## Searching crystals that contain bismuth for a wanted transverse speed of sound

Sought is a crystal among 10 crystals that contain bismuth whose transverse speed of sound lies within 0.1 km/s of 2.8 km/s. Calculations use PBEsol in the unnamed plane-wave code, one candidate after another. Each candidate's mean atomic mass is listed here:

\begin{tabular}{lr}
\hline
candidate & mean atomic mass (u) \\
\hline
IrBi3 (Im-3) & 204.8 \\
Ba2TaBiO6 (C2/m) & 76.1 \\
SrBiClO2 (Cmcm) & 72.8 \\
Ca6SiBiN2 (Fm-3m) & 50.6 \\
Ni2SnBi (P-6m2) & 111.3 \\
BaAgBi (P6\_3/mmc) & 151.4 \\
Li2In4Bi2SeS3 (C2) & 88.9 \\
In2BiAs (I-42d) & 128.4 \\
LiBiO3 (R-3c) & 52.8 \\
NaHf2BiO6 (R3) & 68.5 \\
\hline
\end{tabular}

Guide for the choice: in earlier results for crystals that contain bismuth, the transverse speed of sound is mostly lower where the mean atomic mass is higher.

1. The first candidate is In2BiAs, with a transverse speed of sound of 1.7 km/s.
2. To bring the value up, Ca6SiBiN2 is taken next, since its mean atomic mass is lower (50.6 u). The result is 3.5 km/s.
3. Drawing a straight line through the last two results gives a mean atomic mass of about 80.9 u for the target. Next, then, is Ba2TaBiO6 (76.1 u), with 2.4 km/s.
4. By a linear estimate from the last two results, the target lies at a mean atomic mass near 66.8 u. Closest among the rest is NaHf2BiO6, at 68.5 u, which gives 2.9 km/s.

That matches the target of 2.8 km/s, and the search stops after four runs.